**Screening crystals that contain palladium for density of states near the Fermi level**

Which of 9 crystals that contain palladium has a density of states near the Fermi level of 0.17 states/eV per atom, within 0.02 states/eV per atom? The density of states near the Fermi level is calculated with vdW-DF3-opt1 in Quantum ESPRESSO 7.5, one candidate at a time. Below is the volume per atom of each candidate, taken from earlier calculations.

| candidate | structure | volume per atom (Å³) |
|---|---|---|
| NiPd2IrSi4 | Pm | 14.012 |
| PdTe | NiAs type | 21.368 |
| PdIrO2 | R-3m | 12.480 |
| TaPd | R-3m | 16.173 |
| CoPdO2 | R-3m | 10.097 |
| CoNiPd2Si4 | Pm | 13.298 |
| CuPd2Sn | P4/mmm | 15.269 |
| TaPd | P4/nmm | 16.277 |
| PdRhO2 | R-3m | 11.931 |

The choice among crystals that contain palladium is guided by earlier results. Within crystals that contain palladium, a larger volume per atom mostly comes with a higher density of states near the Fermi level. TaPd (P4/nmm) comes first and gives a density of states near the Fermi level of 0.58 states/eV per atom. The result exceeds the target. CoPdO2, whose volume per atom is smaller at 10.097 Å³, follows and gives 0.18 states/eV per atom. This is the crystal sought. The search took two runs.